Which of 10 crystals that contain zinc had an elastic constant C33 of 51 GPa, within 2 GPa? The elastic constant C33 was calculated for one candidate at a time with PBE+D3(BJ) in the unnamed plane-wave code. Earlier calculations had already given the volume per atom of each candidate, as listed below.

```
candidate    structure  volume per atom (Å³)
Zn3CdBr2Cl6       P3m1                23.186
ZnSiN2             R3m                10.488
ZnCl2             R-3m                21.382
Zn2NCl             R3m                16.526
ZnH2O2           P-3m1                 8.158
ZnSnSe2            R3m                26.815
ZnCd3Br2Cl6       P3m1                25.087
Zn2BrCl3          P3m1                22.274
ZnPbI4            R-3m                35.978
ZnSe            P4/nmm                21.556
```

For crystals that contain zinc, earlier results suggested that a larger volume per atom usually meant a lower elastic constant C33, so the search followed that lead.

The search began with ZnPbI4, which gave 23 GPa. That was too low, so the next candidate had a smaller volume per atom: ZnSnSe2, with 26.815 Å³. It gave 36 GPa. Joining the last two results with a straight line suggested a volume per atom near 16.242 Å³. Zn2NCl, at 16.526 Å³, was the nearest remaining choice and gave 52 GPa. This was the crystal in question, since its value lay within the tolerance of the target.